At which pressure does the lattice parameter c of CuGe3Te4 (Cmmm) reach 4.033 Å, within 0.008 Å? PBE calculations in VASP 6.6.1 answer this. The entries for this crystal cover 0, 2, 4, 6 and 8 GPa and no other settings.

At 4 GPa, the starting point, the result is 4.064 Å. The last result is too high. As pressure usually shortens the lattice parameters, the next candidate is 6 GPa, whose run gives 4.029 Å. This satisfies the tolerance. No more settings are tried. Interpolation between the runs puts the exact value of 4.033 Å at about 5.77 GPa.